Search over strain along [111] under uniaxial stress for a chosen volume per atom of YRh3C (Pm-3m)

The volume per atom of YRh3C (Pm-3m) was to be brought to 14.272 Å³, within 0.010 Å³, by choosing the strain along [111] under uniaxial stress. Each run used PBEsol in GPAW. Runs were possible only at -1.5, 0, +1.5 and +3 %.

A first calculation at 0 % returned 14.110 Å³.

It is known that stretching a crystal usually gives it more volume. Because the current value was too low, +1.5 % was chosen next. It gave 14.186 Å³.

The last two results, joined by a straight line, pointed to about +3.2 %. The nearest setting was +3 %, which gave 14.267 Å³.

That met the target of 14.272 Å³ within the tolerance, which closed the search.